Using PBEsol in VASP 6.6.1, we search for the biaxial strain in the (0001) plane at which Zr2HfTi2N5 (R-3m) has a density of 8.375 g/cm³, to within 0.010 g/cm³. Calculations are available only at -2.4, -1.6, -0.8 and 0 %.

A first run at 0 % returns 8.139 g/cm³. It is known that stretching a crystal usually lowers its density. As the result was too low, the search moved to -1.6 % and obtained 8.300 g/cm³.

From the last two runs, a linear estimate puts the target at about -2.35 %. The closest available setting is -2.4 %, which gives 8.380 g/cm³. This value falls within the tolerance, and no further runs are needed.

All runs are collected in the table below, in the order of execution.

```
strain (%)  density (g/cm³)
0                     8.139
-1.6                  8.300
-2.4                  8.380
```